Target: a volume per atom of 13.7 Å³ for Li2AgSn (F-43m), within 0.2 Å³, set by pressure. Runs use PBEsol in GPAW 26.7.0. The accessible settings are limited to 0, 5, 10 and 20 GPa.

A first run at 0 GPa yields 17.1 Å³. The value so far is too high. Since pressure lowers the volume per atom, the next setting is 10 GPa, which gives 15.0 Å³. A linear estimate from the last two runs puts the target near 16.2 GPa. The closest setting available is 20 GPa, which gives 13.8 Å³. This meets the target within the tolerance, and no further runs are needed.